Which biaxial strain in the (0001) plane gives WTeSe (P-6m2) the right mean nearest-neighbour distance

Here we're looking for the biaxial strain in the (0001) plane that gives WTeSe (P-6m2) a mean nearest-neighbour distance of 2.6410 Å, within 0.0009 Å. The calculations are done with MACE-MPA-0+D3(BJ) in MACE 0.3.16. We can only run it at -1.5, -0.75, 0, +0.75 and +1.5 %, so those are the settings to pick from.

First try: 0 %, which gives 2.6357 Å. So far the result is too low. The physics helps here: stretching a crystal usually moves its atoms apart. Following that, we pick +0.75 %, which comes out at 2.6404 Å. This is close enough to 2.6410 Å, within the tolerance, so the search is done after two runs.